Which of 13 crystals that contain germanium has a bulk modulus of 42.16 GPa, within 7.00 GPa? The bulk modulus is calculated with MACE-MPA-0+D3(BJ) in MACE 0.3.16, one candidate at a time.

Earlier calculations have given the volume per atom for every candidate. These values are collected below.

| candidate | structure | volume per atom (Å³) |
|---|---|---|
| Zr3Ge3N8 | Imm2 | 12.12 |
| NaGeNO | Pca2_1 | 12.99 |
| ZrSi3Ge2O12 | P1 | 13.45 |
| Li4Cd2SiGeO8 | C2 | 12.18 |
| SiGeSnN4 | Pm | 12.52 |
| HfIn4Si2GeO14 | Cm | 13.18 |
| ZnCdGeO4 | Pmma | 11.99 |
| Ge2N2O | Cmc2_1 | 13.78 |
| MgZnGe2O6 | R3 | 9.99 |
| Hf2SiGeO8 | P-1 | 10.40 |
| Zn2GePb2O8 | C2/m | 13.40 |
| TiGeN2O | Cc | 15.14 |
| ZrHfSiGeO8 | I-4 | 10.26 |

In earlier results for crystals that contain germanium, the volume per atom and the bulk modulus mostly change in opposite directions: a larger volume per atom is accompanied by a lower bulk modulus. The choice of candidates follows this trend.

1. For ZnCdGeO4, the first candidate, a bulk modulus of 147.52 GPa is calculated.
2. Since the result is too high, a larger volume per atom is required. The candidate TiGeN2O (15.14 Å³) gives 38.41 GPa.

The target, 42.16 GPa, is met by this crystal, which is therefore the one sought.